Finding the pressure that gives LiH3CO3 (Pna2_1) the wanted minimum direct gap

Goal: find the pressure at which the minimum direct gap of LiH3CO3 (Pna2_1) reaches 5.268 eV, within 0.008 eV. Calculations with PBE in VASP 6.6.1 answer this. Structures were relaxed beforehand with r2SCAN+D3(BJ). The settings open to us are limited to 0, 1, 2 and 4 GPa.

Starting at 0 GPa: 5.333 eV. First run at an end of the range: too high. Remaining settings all lie on one side, and 1 GPa is next, with 5.301 eV.

Following a straight line through the last two runs, about 2.0 GPa should hit the target. At 2 GPa, the nearest setting available, the result is 5.264 eV. Close enough to 5.268 eV, and the search stops here.